# Screening crystals of space group P2/m for a set formation energy

We search 8 crystals of space group P2/m for a formation energy of −0.324 eV/atom, allowing 0.050 eV/atom either way. One candidate at a time, the formation energy is calculated with MACE-MPA-0+D3(BJ) in MACE.

The table below gives the volume per atom for each candidate, taken from earlier calculations.

| candidate | volume per atom (Å³) |
|---|---|
| YAgH4O4 | 10.63 |
| Bi2Te2Se | 32.31 |
| BaSrAs4O12 | 13.27 |
| BaSrSb4O12 | 15.34 |
| BaSrP4O12 | 11.31 |
| W2SeS3 | 18.44 |
| BaSrBi4O12 | 17.17 |
| AlInCu2O4 | 11.98 |

Earlier results for crystals of space group P2/m show that those with a larger volume per atom mostly have a higher formation energy as well. We use this to guide the choice among the candidates.

1. We begin with BaSrAs4O12, which gives −1.998 eV/atom.
2. That is too low, so next we take a crystal with a larger volume per atom: Bi2Te2Se, whose volume per atom is 32.31 Å³. It gives −0.299 eV/atom.

Bi2Te2Se comes out at −0.299 eV/atom, which meets the target, so we can stop here after two runs.